# Selecting from films with (11-20) faces by electron affinity

Here the search runs over 10 films with (11-20) faces, seeking an electron affinity of 4.15 eV within 0.10 eV. We compute one candidate at a time, with HSE06 in VASP. Structural relaxation was carried out earlier with PBE and not repeated for these calculations.

The following table collects the band gap of the candidates, as found in earlier calculations.

```
candidate         crystal structure                     film  band gap (eV)
InAlSb2(11-20)                 P3m1                    9.1 Å          1.590
Cs2O(11-20)                    R-3m                    6.4 Å          1.432
LiMgH3(11-20)                   R3c                    7.4 Å          3.961
GaInSb2(11-20)                 P3m1                    6.8 Å          1.101
Cs2RbTlI4(11-20)                  –  11 Å, Tl at the surface          4.341
ZnSe(11-20)                wurtzite                   10.1 Å          2.973
AlN(11-20)                 P6_3/mmc                    8.3 Å          3.077
Ga2SbAs(11-20)                 P3m1                    4.2 Å          2.188
In2PN(11-20)                   P3m1                    5.8 Å          1.279
AlGa2N3(11-20)                 P3m1                    6.4 Å          2.969
```

Earlier results for films with (11-20) faces show that those with a larger band gap mostly have a smaller electron affinity. This guides the choice of the next candidate.

Our first choice is Cs2O(11-20). Its electron affinity is 1.42 eV. Since this falls short, we choose a candidate with a smaller band gap, namely GaInSb2(11-20) (1.101 eV). Its result is 4.19 eV. Since the result lies within the tolerance, this is the crystal sought and no further candidates need checking.